The objective is to find, among 10 crystals of two elements, a crystal whose volume per atom is 26.11 Å³ within 0.50 Å³. Each candidate is calculated separately with PBE+D3(BJ) in the unnamed plane-wave code. For all candidates, the mean atomic mass is available in advance, as given in the following table.

```
candidate,mean atomic mass (u)
Ag2Se (antifluorite),98.2
NiO2 (P-3m1),30.2
WSe3 (P4/nmm),105.2
As8Te9 (R-3m),102.8
SeS5 (C2),39.9
NbCl5 (P2_1/c),45.0
NbCl5 (Cmcm),45.0
GaS (P6_3/mmc),50.9
FeSe2 (CdI2 type),71.3
Te11Se (C2),123.5
```

The selection relies on a trend seen in earlier results for crystals of two elements: those with a higher mean atomic mass mostly have a larger volume per atom.

1. Starting with WSe3, the calculation yields a volume per atom of 32.87 Å³.
2. Since the result exceeds the target, the next candidate should have a lower mean atomic mass. This is FeSe2 (71.3 u), which gives 17.78 Å³.
3. Drawing a straight line through the two most recent results gives a mean atomic mass of roughly 90.0 u. Among those left, Ag2Se (98.2 u) is nearest and yields 21.10 Å³.
4. The result lies below the target, so As8Te9 is taken next because of its higher mean atomic mass of 102.8 u. It gives 26.13 Å³.

This crystal meets the target of 26.11 Å³ within the tolerance and is the one sought.